## Finding a crystal with a given mean nearest-neighbour distance among crystals that contain selenium

To find which of 12 crystals that contain selenium reaches a mean nearest-neighbour distance of 2.746 Å within 0.020 Å, candidates are calculated in turn with PBEsol in Quantum ESPRESSO. The following table lists the candidates together with their known mean atomic mass.

<table>
<tr><th>candidate</th><th>structure</th><th>mean atomic mass (u)</th></tr>
<tr><td>Cd5TeSe4</td><td>I-4m2</td><td>100.6</td></tr>
<tr><td>In2Se3</td><td>Imm2</td><td>93.3</td></tr>
<tr><td>MgZn2CdSe2S2</td><td>P2</td><td>61.2</td></tr>
<tr><td>Hg3Pb2Se5</td><td>I-4m2</td><td>141.1</td></tr>
<tr><td>Pb3Te2Se</td><td>P-3m1</td><td>159.3</td></tr>
<tr><td>BeCd3Se2S2</td><td>P3m1</td><td>71.0</td></tr>
<tr><td>Zn2Cd3Se2S3</td><td>R3m</td><td>72.2</td></tr>
<tr><td>HgAl2Se4</td><td>I-4</td><td>81.5</td></tr>
<tr><td>Ge2Sn2SeS3</td><td>Cm</td><td>69.7</td></tr>
<tr><td>Al2GaInSe6</td><td>Pm</td><td>71.2</td></tr>
<tr><td>HgPb3Te3Se</td><td>R3m</td><td>160.5</td></tr>
<tr><td>RbAuSe</td><td>Cmcm</td><td>120.5</td></tr>
</table>

The search is guided by a trend seen in earlier results for crystals that contain selenium, where a higher mean atomic mass mostly comes with a larger mean nearest-neighbour distance.

For In2Se3, the first candidate, the result is 2.565 Å. As the result falls short of the target, we turn to a crystal with a higher mean atomic mass, namely RbAuSe (120.5 u), which yields 2.759 Å. This crystal meets the requirement, and the search is complete after two runs.